The biaxial strain in the (001) plane at which HfGa2Ag (P4/mmm) reaches a target strain normal to the plane

We look for the biaxial strain in the (001) plane that brings the strain normal to the plane of HfGa2Ag (P4/mmm) to -1.44 % within 0.30 %, using PBE in VASP 6.6.1. The set of possible settings consists of -3, -1.5, +1.5 and +3 % and nothing in between.

The search begins at -1.5 %, which gives 1.42 %.
We know that a crystal that is stretched in a plane usually gets thinner across it. With the current value too high, this points to +3 %, which yields -3.14 %.
A linear estimate puts the target at about +1.3 %. The closest available setting is +1.5 %, which yields -1.51 %.
This matches the target -1.44 % within the tolerance, so no further run is needed. The search uses three runs.